This page follows a search among 13 films with (110) faces for an electron affinity of 3.648 eV, within 0.100 eV. Each candidate gets its own PBEsol calculation in GPAW. The table below lists the band gap of each candidate from earlier calculations.

| candidate | crystal structure | film | band gap (eV) |
|---|---|---|---|
| Ge(110) | diamond | 10.0 Å, H-capped | 0.7 |
| ZnTe(110) | zinc blende | 6.4 Å | 1.4 |
| CaCl2(110) | fluorite | 9.4 Å | 4.6 |
| CsLi2Cl3(110) | Cmcm | 14.6 Å | 5.3 |
| Sn2SeS3(110) | Imm2 | 15.7 Å | 0.5 |
| ZrSnS4(110) | Imma | 5.1 Å | 1.1 |
| Cd2SeS(110) | – | 9 Å, S at the surface | 1.4 |
| InAs(110) | zinc blende | 4.3 Å | 1.5 |
| LiH(110) | rock salt | 5.6 Å | 3.1 |
| GeSnSeS(110) | Pmc2_1 | 14.6 Å | 0.7 |
| Cs2SnCl6(110) | Fm-3m | 11.0 Å | 2.7 |
| MgO(110) | rock salt | 8.9 Å | 2.1 |
| CsI(110) | CsCl type | 15.9 Å | 3.5 |

Earlier results for films with (110) faces show that those with a larger band gap mostly have a smaller electron affinity. We use this to guide the choice. For Cd2SeS(110), the first candidate, we get 4.494 eV. Too high, so we pick MgO(110), with a larger band gap of 2.1 eV, and get 2.594 eV. Fitting a straight line to the last two results gives about 1.7 eV for the band gap. The closest candidate left is InAs(110) (1.5 eV), which yields 3.613 eV. This crystal matches the target of 3.648 eV, and the search ends.